# Finding a target Debye temperature among crystals of three elements

Which of 16 crystals of three elements has a Debye temperature of 566.21 K, within 10.00 K? The Debye temperature is calculated with PET-OMAD-S in UPET, one candidate at a time. The table below gives the volume per atom of every candidate. These values come from earlier calculations.

| candidate | structure | volume per atom (Å³) |
|---|---|---|
| Y3Zn2Ag | P-3m1 | 22.258 |
| TiAl3N4 | Pm-3m | 8.607 |
| Mg3ZnSe4 | Cm | 25.187 |
| TiTa2Si6 | C222 | 14.153 |
| MgAgSn | half-Heusler | 22.299 |
| Co3PtSi4 | R3 | 11.439 |
| Al2CuAg | Cm | 14.696 |
| GePbSe2 | P4/mmm | 25.348 |
| Co2RuSi3 | P4/mmm | 11.060 |
| Sc4S3N | Pm-3m | 15.535 |
| ZrPtSi | Pnma | 16.047 |
| Ga2InSb3 | Imm2 | 30.438 |
| Ca2CuO3 | Immm | 12.223 |
| NbAlC2 | P6_3mc | 13.039 |
| AgIrRu2 | Pmmm | 14.295 |
| VWC2 | P-6m2 | 11.228 |

For crystals of three elements, a larger volume per atom mostly goes with a lower Debye temperature. The search uses this trend to pick candidates. MgAgSn is calculated first. It gives 205.02 K. The value falls short of the target. A smaller volume per atom is called for. Ca2CuO3 has 12.223 Å³ and gives 564.44 K. The crystal matches the target within the tolerance. The search ends.